**Identification among crystals of space group R3m of a crystal with a given density**

Which of 13 crystals of space group R3m has a density of 5.8 g/cm³, to within 0.2 g/cm³? Candidates are calculated one after another with PBEsol in VASP. For all candidates, the mean atomic mass is available in advance, as shown below.

| candidate | mean atomic mass (u) |
|---|---|
| HfTiNO | 64.1 |
| TaSiGe2 | 88.6 |
| Ti3V2CN4 | 31.4 |
| Ga4AsP2N | 53.7 |
| NiCu2Ag3Bi2 | 115.9 |
| Li4HgRh2Pb | 80.2 |
| YSc2In2N5 | 47.8 |
| In3B2As3P2 | 65.3 |
| Si3GeSn2N8 | 36.2 |
| Ga5Sb2P3 | 68.5 |
| LiGaO2 | 27.2 |
| Hg4PbTe4Se | 159.9 |
| ZrCdPbTe4 | 131.6 |

Earlier results for crystals of space group R3m show that those with a higher mean atomic mass mostly have a higher density. This trend guides the choice of the next candidate.

For the first candidate, Hg4PbTe4Se, the calculation yields 7.5 g/cm³. Too high, so ZrCdPbTe4 is tried next, with a lower mean atomic mass of 131.6 u. Its result is 7.2 g/cm³. That is too high, so the next candidate has a lower mean atomic mass: NiCu2Ag3Bi2, at 115.9 u. It gives 11.1 g/cm³. The result for NiCu2Ag3Bi2 runs against the expected trend, moving away from the target. The mean atomic mass therefore offers only partial guidance, and the search continues. With the value too high, LiGaO2 is chosen next for its lower mean atomic mass of 27.2 u. The calculation returns 4.2 g/cm³. A straight line through the last two results puts the target at a mean atomic mass of about 47.8 u. Among the remaining candidates, YSc2In2N5 comes nearest, with 47.8 u, and it gives 6.4 g/cm³. Linear estimation from the two latest results points to a mean atomic mass near 42.2 u. The remaining candidate closest to this is Si3GeSn2N8 (36.2 u), for which the result is 5.9 g/cm³. With this result inside the tolerance, the crystal sought has been found after six runs.